This search runs through 10 crystals of space group Pa-3 one by one. It stops at an elastic constant C12 of 64.10 GPa, within 2.00 GPa. All calculations use PET-OMat-S in UPET. The formation energy of every candidate is known from earlier calculations. It is listed below.

```
candidate  formation energy (eV/atom)
MoTe2                            0.13
PdTe2                           −0.31
AlSb                            −0.04
PtAs2                           −0.52
PdSe2                           −0.27
PdP2                            −0.42
RuTe2                           −0.32
GaP                             −0.25
GaAs                            −0.20
NiP2                            −0.40
```

Earlier results for crystals of space group Pa-3 show a trend. Those with a higher formation energy mostly have a lower elastic constant C12. This guides the choice. First up: NiP2, with a calculated elastic constant C12 of 59.45 GPa. The result is too low. Next is PdP2, with a lower formation energy (−0.42 eV/atom). It gives 64.48 GPa. The result matches 64.10 GPa. This crystal is the answer.